Among 14 crystals that contain potassium, we look for one whose band gap equals 3.04 eV, within 0.20 eV, calculating one candidate after another with PBEsol in GPAW. From earlier calculations, the formation energy of every candidate is already known:

```json
[
  {"candidate": "K2AuCl3 (P-3m1)", "formation energy (eV/atom)": -1.25},
  {"candidate": "KAlTe2 (I4/mcm)", "formation energy (eV/atom)": -0.76},
  {"candidate": "KNO3 (R3m)", "formation energy (eV/atom)": -1.11},
  {"candidate": "K2SnO2 (Immm)", "formation energy (eV/atom)": -1.12},
  {"candidate": "KLaHf2O6 (Pmm2)", "formation energy (eV/atom)": -3.30},
  {"candidate": "RbK5Br6 (C2/m)", "formation energy (eV/atom)": -1.86},
  {"candidate": "KGaTe2 (I-42d)", "formation energy (eV/atom)": -0.63},
  {"candidate": "KLaZr2O6 (P4/mmm)", "formation energy (eV/atom)": -3.28},
  {"candidate": "Cs3KI2Cl2 (I4/mmm)", "formation energy (eV/atom)": -1.80},
  {"candidate": "K2Au3 (Immm)", "formation energy (eV/atom)": -0.27},
  {"candidate": "K2PdF6 (Fm-3m)", "formation energy (eV/atom)": -2.10},
  {"candidate": "KCdI3 (cubic perovskite)", "formation energy (eV/atom)": -1.03},
  {"candidate": "K2AgWF6 (Fm-3m)", "formation energy (eV/atom)": -1.91},
  {"candidate": "KScTi2O6 (I-42m)", "formation energy (eV/atom)": -2.95}
]
```

For crystals that contain potassium, earlier results indicate that the formation energy and the band gap mostly move in opposite directions. The search therefore picks candidates by their formation energy.

A calculation on KLaHf2O6 opens the search and returns 3.51 eV. Since the value is too high, the next choice is KScTi2O6, with a higher formation energy of -2.95 eV/atom. The calculation returns 2.06 eV. A linear estimate from the last two results points to a formation energy near -3.19 eV/atom. The closest remaining candidate is KLaZr2O6, at -3.28 eV/atom, and it yields 2.99 eV. This crystal matches the target of 3.04 eV, so no further candidate is needed.